This search looks for the biaxial strain in the (100) plane that brings the density of BaTi2PbO6 (Pmm2) to 6.510 g/cm³. A deviation of up to 0.020 g/cm³ is accepted. All runs use MACE-MPA-0 in MACE. The set of possible settings was limited to -3, -1.5, 0, +1.5 and +3 %.

The first run, at -3 %, gives 6.589 g/cm³.

The result so far is too high. It is known that stretching a crystal usually lowers its density. The next run therefore uses 0 %. It gives 6.348 g/cm³.

The last two runs suggest, on a straight line, a setting of about -2.0 %. The closest available choice is -1.5 %, which gives 6.466 g/cm³.

Between -3 % and -1.5 % there is no further setting to try. The target of 6.510 g/cm³ falls between their results, yet neither is close enough. Of the two, -1.5 % comes closest with 6.466 g/cm³. A straight line through both results crosses the target at roughly -2.0 %.